At what pressure does WSi2 (I4/mmm) attain a mean nearest-neighbour distance of 2.5807 Å, to within 0.0020 Å? Calculations with PBEsol in GPAW 26.7.0 are used to answer this. Within this study, a crystal can be evaluated at 0, 2.5, 5 and 10 GPa only.

A first calculation is made at 0 GPa and returns 2.5995 Å. The result up to this point is too high. Given that pressure usually brings the atoms closer together, the setting 5 GPa is examined next. It gives 2.5874 Å.

According to a linear estimate based on the last two runs, the target should be met at about 7.8 GPa. At 10 GPa, the nearest setting that can be used, the result is 2.5762 Å. The adjacent settings 5 GPa and 10 GPa enclose the target of 2.5807 Å between their results, and no further setting lies between them. Neither result is within the tolerance. The closest result is that of 10 GPa, 2.5762 Å, and a straight line between the two reaches the target near 8.0 GPa.